We look for a crystal with a change in volume per atom of 3.67 %, within 0.30 %, among 12 point defects in crystals that contain platinum. Candidates are calculated one at a time with rev-vdW-DF2, using Quantum ESPRESSO. Earlier calculations give the distance to the site's neighbours of each candidate, as listed below.

```
candidate    crystal structure                      defect  mean distance to neighbours (Å)
TiPtSe2S2                 P3m1                    12.5% Cl                             2.52
Pt3Te2Se2S2               P3m1  As-doped, cell of 36 atoms                             2.55
PdPtTe2                    R3m                      25% As                             2.46
PtTeSe                    C2/m                      25% In                             2.76
NbPt2Se6                 P-3m1                      25% Bi                             2.85
TiPtTe2Se2                  Pm   P-doped, cell of 24 atoms                             2.46
Pt5Se7S3                  P3m1  Bi-doped, cell of 45 atoms                             2.73
PtSnS4                    P3m1  Bi-doped, cell of 24 atoms                             2.71
HfPtSe4                  P-3m1                      25% Sb                             2.66
PdPtSe4                 P2_1/c   P-doped, cell of 24 atoms                             2.37
ZrTiPt2Te8                P2/m                    12.5% Bi                             2.79
PtSnTe2S2                 P2/m                    12.5% Br                             2.83
```

Since earlier results for point defects in crystals that contain platinum mostly pair a larger distance to the site's neighbours with a larger change in volume per atom, the distance to the site's neighbours of each candidate serves as a guide to its change in volume per atom.

The first candidate is PdPtTe2 with 25% As, and its change in volume per atom comes out at -4.39 %.

Since the value is too low, the next choice is NbPt2Se6 with 25% Bi, with a larger distance to the site's neighbours of 2.85 Å. The result is 3.59 %.

This crystal meets the requirement, and the search ends here.